### Searching among point defects in crystals that contain aluminium for a given substitution energy

The task was to find which of 12 point defects in crystals that contain aluminium had a substitution energy of 1.10 eV, within 0.20 eV. The substitution energy was calculated with PBE in the unnamed plane-wave code for one candidate at a time.

The table below lists the distance to the site's neighbours of each candidate, taken from earlier calculations.

| candidate | crystal structure | defect | mean distance to neighbours (Å) |
|---|---|---|---|
| Al5Mo | R-3c | Nb-doped, cell of 48 atoms | 2.8165 |
| YSc3AlN5 | R3m | C-doped, cell of 30 atoms | 2.3468 |
| Al2S3 | P6_1 | Cl-doped, cell of 30 atoms | 2.6556 |
| AlGaB4N6 | Cm | Sn-doped, cell of 72 atoms | 2.0245 |
| Be2Al3GaO8 | Pm | Ge-doped, cell of 42 atoms | 1.8928 |
| Sc2AlGaO6 | R3 | Zr-doped, cell of 40 atoms | 2.1339 |
| AlGaCu2Se4 | I-4 | Sb-doped, cell of 32 atoms | 2.5705 |
| TaAlRu2 | P4/mmm | Zn-doped, cell of 32 atoms | 2.6898 |
| Al2In5AsP6 | Imm2 | Zn-doped, cell of 28 atoms | 2.4328 |
| AlGa2AsP2 | P3m1 | Si-doped, cell of 24 atoms | 2.4208 |
| ScAl | CsCl type | Au-doped, cell of 32 atoms | 2.9304 |
| Al2AsP | P-4m2 | Ti-doped, cell of 32 atoms | 2.4469 |

For point defects in crystals that contain aluminium, earlier results had shown that a larger distance to the site's neighbours mostly went with a lower substitution energy. The next candidate was chosen with this in mind. The search began with Cl-doped Al2S3. Its substitution energy came out as 1.31 eV. The value was too high. The next candidate therefore had a larger distance to the site's neighbours: Zn-doped TaAlRu2, with 2.6898 Å, which gave 0.99 eV. The result was within the tolerance, so this crystal was the one looked for.